To find which of 8 crystals that contain zinc reaches a band gap of 4.0 eV to within 0.1 eV, candidates were calculated in turn using TM as implemented in VASP 6.6.1. The underlying structures are those obtained from an earlier relaxation with HSE06.

For all candidates, the mean atomic mass is known beforehand, as shown below.

| candidate | mean atomic mass (u) |
|---|---|
| ZnBeTe2 (I-42d) | 82 |
| ZnSe (zinc blende) | 72 |
| ZnAlSbTe (R3m) | 85 |
| Mg2ZnCdSe4 (I-42m) | 68 |
| ZnS (zinc blende) | 49 |
| Zn2SeS (P-4m2) | 60 |
| ZnSiO3 (R-3) | 28 |
| Mg2ZnSe2S (Cmc2_1) | 51 |

In earlier results for crystals that contain zinc, the band gap mostly falls as the mean atomic mass rises, and this relation guided which candidate came next.

For Mg2ZnSe2S, the first crystal calculated, the band gap is 2.7 eV. The value being too low, the search turns to ZnSiO3, which has a lower mean atomic mass (28 u). Its calculated value is 4.0 eV. This crystal is therefore the one that was sought, and the search ended there.